The aim is to find, among 14 crystals of space group Cmc2_1, one with a mean nearest-neighbour distance of 1.9663 Å (tolerance 0.0300 Å). Candidates are calculated one by one using PET-OMAD-S in UPET 0.3.1. The candidates and their previously known mean atomic mass are listed here.

| candidate | mean atomic mass (u) |
|---|---|
| Mg2CdSeS2 | 51 |
| LiSi2N3 | 18 |
| In3P2N | 70 |
| LiGe2N3 | 32 |
| RbKS3 | 44 |
| Si3GeC2 | 30 |
| Al2O3 | 20 |
| Zn3TeS2 | 65 |
| K2S3 | 35 |
| Ta2CN | 97 |
| Ga2InN3 | 49 |
| Rb2Se3 | 82 |
| Mg2PN3 | 20 |
| AlGa2N3 | 35 |

Earlier work on crystals of space group Cmc2_1 suggests that their mean atomic masses and mean nearest-neighbour distances mostly rise together, a higher mean atomic mass going with a larger mean nearest-neighbour distance. That guided the selection here.

The search begins with LiSi2N3, whose mean nearest-neighbour distance comes out at 1.7738 Å.

To bring the value up, a candidate with a higher mean atomic mass is needed. LiGe2N3, whose mean atomic mass is 32 u, gives 1.8640 Å.

Taking the last two results as points on a straight line places the target at a mean atomic mass near 48 u. With 49 u, Ga2InN3 is the nearest remaining candidate. It gives 1.9833 Å.

At 1.9833 Å, Ga2InN3 is close enough to 1.9663 Å, which concludes the search after three runs.